At which biaxial strain in the (11-20) plane does the minimum direct gap of GaN (wurtzite) reach 3.097 eV, give or take 0.040 eV? Calculations with HSE06@PBE in GPAW can answer that. The crystal structures were relaxed beforehand with PBE, a different method from the one used for these values. Runs are possible at -3, -1.5, 0, +1.5 and +3 %, and at no other settings.

At 0 %, the first calculation comes out at 2.940 eV. It is too low so far, but one run alone cannot tell us which way to move. A second run at -1.5 % gives 3.078 eV. This is close enough to the target of 3.097 eV, and the search stops.